Here the question is which of 9 barium-doped crystals reaches a change in volume per atom of 0.4 %, within 0.1 %. We answer it by calculating one candidate after another with PBE in GPAW 26.7.0. The following table reports the distance to the site's neighbours of each candidate as known from earlier calculations.

| candidate | crystal structure | defect | mean distance to neighbours (Å) |
|---|---|---|---|
| RbLuSe2 | R-3m | Ba-doped, cell of 28 atoms | 3.342 |
| SrGe2 | CdI2 type | Ba-doped, cell of 27 atoms | 3.219 |
| CsKGaAgF6 | F-43m | Ba-doped, cell of 40 atoms | 2.923 |
| CsHF2 | I4/mcm | Ba-doped, cell of 32 atoms | 2.747 |
| CsRbCl2 | P4/mmm | Ba-doped, +2% biaxial strain in the (001) plane, cell of 32 atoms | 3.325 |
| CsPb2Br5 | I4/mcm | Ba-doped, cell of 32 atoms | 3.590 |
| LaYO3 | P-3m1 | Ba-doped, cell of 30 atoms | 2.780 |
| CsKF2 | P4/mmm | Ba-doped, cell of 32 atoms | 2.642 |
| Rb2CaSnCl6 | R3 | Ba-doped, cell of 30 atoms | 3.188 |

Earlier results for barium-doped crystals show that those with a larger distance to the site's neighbours mostly have a smaller change in volume per atom, and this guides the choice of the next candidate.

The search starts with Ba-doped LaYO3, whose change in volume per atom comes out at 3.2 %. Since the value is too high, the search moves to Ba-doped RbLuSe2, whose distance to the site's neighbours is larger at 3.342 Å. Its result is -1.6 %. A linear estimate calls for a distance to the site's neighbours of about 3.108 Å. The nearest candidate still untried is Ba-doped Rb2CaSnCl6, at 3.188 Å, and its result is 0.3 %. This crystal is the one the search looks for, so the search ends.